# Tuning the mean nearest-neighbour distance of Zn2CdS3 (Imm2): a search over biaxial strain in the (100) plane

At which biaxial strain in the (100) plane does the mean nearest-neighbour distance of Zn2CdS3 (Imm2) come to 2.381 Å, within 0.001 Å? Calculations with Stillinger-Weber, run in LAMMPS 22 Jul 2025, are used to find out. The settings open to calculation are limited to -0.5, 0, +0.5 and +1 %.

The initial calculation, at -0.5 %, returns 2.364 Å. At this stage the result is too low. It is known that stretching a crystal usually moves its atoms apart, so the search moved to 0 %, which gave 2.371 Å. A straight line through the last two runs reaches the target at about +0.71 %. The nearest available setting is +0.5 %, which gives 2.378 Å. Continuing in the same direction, the next run at +1 % gives 2.385 Å. The target of 2.381 Å falls between the results of two adjacent settings, +0.5 % and +1 %, and no available setting lies between these. Neither result is within the tolerance. The best available is +0.5 %, giving 2.378 Å, and a straight-line estimate places the target near +0.71 %.